Tuning C (R-3m) to a wanted mean nearest-neighbour distance by varying the biaxial strain in the (0001) plane

We want the biaxial strain in the (0001) plane at which C (R-3m) has a mean nearest-neighbour distance of 1.403 Å, give or take 0.003 Å. The runs below use r2SCAN+rVV10 in VASP. You can't pick an arbitrary value here. Runs are possible only at -3.6, -2.4, -1.2 and 0 %.

The run at −2.4 % is the starting point, and it yields 1.385 Å. At this point the result is too low. The physics helps here: stretching a crystal usually moves its atoms apart. So 0 % is the sensible next step, and it returns 1.419 Å. The linear estimate through the last two runs is about −1.1 %. Running the nearest setting, −1.2 %, gives 1.402 Å. That meets the target within the tolerance, and the search ends here.